## Crystals of space group I4/m with a desired density of states near the Fermi level

This search identifies, among 8 crystals of space group I4/m, a crystal whose density of states near the Fermi level equals 0.276 states/eV per atom within 0.020 states/eV per atom, calculating one candidate at a time (PBEsol, VASP). Structures were relaxed beforehand with PBE.

Already known for all candidates is the mean atomic mass, shown below.

| candidate | mean atomic mass (u) |
|---|---|
| Nb5Sb4 | 105.73 |
| Sc5PN4 | 31.18 |
| Li4NbO4 | 20.52 |
| Sr2ZrRuO6 | 46.35 |
| Sr2TiRuO6 | 42.02 |
| Sr2ZrNbO6 | 45.54 |
| CrAu4 | 167.98 |
| Ca2VSbO6 | 34.89 |

The choice is guided by earlier results for crystals of space group I4/m: those with a higher mean atomic mass mostly have a higher density of states near the Fermi level.

For Nb5Sb4, the first candidate, the density of states near the Fermi level is 0.461 states/eV per atom. This is too high, so a crystal with a lower mean atomic mass follows: Sr2ZrRuO6 (46.35 u), giving 0.272 states/eV per atom. This crystal is the one sought, and the search ends.